Which of 9 crystals that contain tin had a formation energy of -2.2881 eV/atom, within 0.1000 eV/atom? We calculated one candidate after another with SCAN in VASP.

From earlier calculations, the candidates had the following values of volume per atom:

```
candidate,volume per atom (Å³)
AuPdSn8 (C222),24.4
SnPb2SeS2 (I4/mmm),26.5
Cu3Sn (Fm-3m),13.9
SnSb (P6/mmm),27.8
Si3Ge2SnC2 (Pmm2),16.6
SnSiO4 (Cmmm),9.8
La2MgAu2Sn (P3m1),26.0
SnPbO3 (cubic perovskite),13.5
HfSnO3 (P4mm),13.8
```

Earlier results for crystals that contain tin showed that those with a larger volume per atom mostly had a higher formation energy, and this guided the choice.

The search began with SnSb, at 0.1030 eV/atom.

The result was above the target, so SnPbO3 came next, at a smaller volume per atom of 13.5 Å³. It gave -1.5251 eV/atom.

Too high: the next choice was SnSiO4, whose volume per atom was smaller at 9.8 Å³. The result was -2.3087 eV/atom.

That matched the target of -2.2881 eV/atom, so the search stopped after three runs.